Here we search among 16 crystals of space group Immm that contain germanium for a volume per atom of 18.102 Å³. A result within 0.600 Å³ counts as a match. We calculate the candidates one after another with PET-OMat-S in UPET. Before we start, it helps to look at the known mean atomic mass of each candidate, listed below.

| candidate | mean atomic mass (u) |
|---|---|
| Hf3GeO8 | 61 |
| CrGe2SeS2 | 57 |
| Ge3SeS2 | 60 |
| Ge3Se2S | 68 |
| CrGe2Se2S | 65 |
| Pd2Pt4Si2Ge | 125 |
| Ge3SnO8 | 39 |
| Ge2SnTe3 | 108 |
| ZrNbGe2 | 82 |
| PtGe2Te3 | 121 |
| HfTiGe2O8 | 42 |
| Ge2SnSe3 | 83 |
| TiGe3O8 | 33 |
| TiGe2 | 64 |
| ZrNiGe2 | 74 |
| ZrTaGe2 | 104 |

Let us use what is already known about crystals of space group Immm that contain germanium. For these crystals, earlier results show that a higher mean atomic mass mostly comes with a larger volume per atom, and this helps us decide which candidate to try. To begin, we calculate HfTiGe2O8 and obtain a volume per atom of 10.773 Å³. Too low. So the next pick has a higher mean atomic mass. ZrNbGe2, with 82 u, gives 18.254 Å³. This falls within the tolerance, so the search is complete after two runs, and this crystal is our answer.